Using SIESTA with LDA, we search for the biaxial strain in the (001) plane at which the volume per atom of AlCuAgPt (Pmmm) equals 13.78 Å³, allowing 0.02 Å³. Runs can be performed at -1.6, -0.8, 0, +0.8 and +1.6 %, but not at any intermediate setting.

At 0 %, the first result is 13.86 Å³. The value we have is too high, and stretching a crystal usually gives it more volume. This places the next run at -1.6 %, which returns 13.68 Å³. By a linear estimate the target lies near -0.71 %. The nearest setting we can use is -0.8 %, which gives 13.77 Å³. The result falls within the tolerance, and no further runs are needed.